Here, 10 crystals of space group R32 are candidates, and the task is to find one whose elastic constant C44 is 34.6 GPa, within 2.0 GPa. Elastic constant C44 is calculated for each in turn with SevenNet-0 in SevenNet 0.13.0.

The table below lists the mean nearest-neighbour distance of each candidate, taken from earlier calculations.

| candidate | mean nearest-neighbour distance (Å) |
|---|---|
| AlInO3 | 1.9913 |
| Sr3EuSi8 | 2.6638 |
| YInO3 | 2.2058 |
| Ba3Cu3SiGe2 | 2.7998 |
| Al2GaInO6 | 1.9469 |
| ZnSnO3 | 2.0568 |
| YTlO3 | 2.2566 |
| ScGaO3 | 2.0166 |
| Ti3Nb3Bi2 | 2.7486 |
| ZnSiO3 | 1.8537 |

Guiding the choice here is a trend from earlier results for crystals of space group R32, in which a larger mean nearest-neighbour distance mostly comes with a lower elastic constant C44.

The first candidate is ScGaO3, with an elastic constant C44 of 70.8 GPa. Since the result is too high, Sr3EuSi8 is chosen for its larger mean nearest-neighbour distance (2.6638 Å). It gives 4.9 GPa. Too low. Next comes YInO3, whose mean nearest-neighbour distance is smaller at 2.2058 Å, and it gives 56.1 GPa. YTlO3 follows, as its mean nearest-neighbour distance of 2.2566 Å is larger and the last result was too high. The result is 35.6 GPa. This is within the tolerance of the target, so this crystal is the one sought.